### GeS (single layer): setting the band gap by biaxial strain in its plane

The question is which biaxial strain in its plane brings the band gap of GeS (single layer) to 1.438 eV, within 0.020 eV. Calculations with PBEsol in Quantum ESPRESSO answer it. Runs are possible only at -1.2, 0, +1.2 and +2.4 %.

The search starts at 0 %. The result is 1.233 eV. The value is too low, and one run gives no direction. So the next run is at +2.4 %. It gives 1.542 eV. The linear estimate from the last two runs is about +1.6 %. The closest setting on offer is +1.2 %. The result is 1.431 eV. The value falls inside the tolerance. The search took three runs in all.